Our aim was to locate the biaxial strain in the (001) plane at which Sr2TiRuO6 (P4/mbm) has a volume per atom of 12.195 Å³, allowing a deviation of 0.030 Å³, and we did this through a series of SevenNet-l3i5 calculations in SevenNet. The calculations could only be carried out at -2, -1, 0, +1 and +2 %, so the answer has to be read from these settings.

A first run at 0 % yielded 12.339 Å³. Since stretching a crystal usually gives it more volume, and the value found so far was too high, the search shifted to −1 %, where the result was 12.192 Å³. The result matches the target of 12.195 Å³ within the tolerance, and with two runs made the search was finished. An interpolation between the runs puts the setting for exactly 12.195 Å³ at roughly −0.98 %.